This section describes a search among 10 crystals of space group Cm for a band gap of 0.965 eV, within a tolerance of 0.050 eV. Each candidate was calculated in turn with r2SCAN as implemented in VASP 6.6.1. The geometries entering these calculations come from a prior relaxation with r2SCAN+rVV10.

The table below lists the mean atomic mass of each candidate, which is already known.

| candidate | mean atomic mass (u) |
|---|---|
| WMoTe4 | 131.70 |
| AlBAsN | 31.68 |
| W2Te3S | 130.42 |
| W3Te5Se | 140.94 |
| Tl3AsSeS2 | 118.74 |
| Al2B4PN5 | 16.52 |
| GeSn3O4 | 61.59 |
| Al2B4SbN5 | 24.08 |
| AlBSbN | 43.39 |
| Al2B4AsN5 | 20.18 |

Earlier results for crystals of space group Cm show that those with a higher mean atomic mass mostly have a larger band gap. We use this to guide the choice of candidates.

The first candidate is Al2B4SbN5, whose band gap comes out as 0.000 eV.

The result falls short of the target, which points to a crystal with a higher mean atomic mass. For W2Te3S, with 130.42 u, the value is 0.978 eV.

The search is complete: this is the crystal being looked for.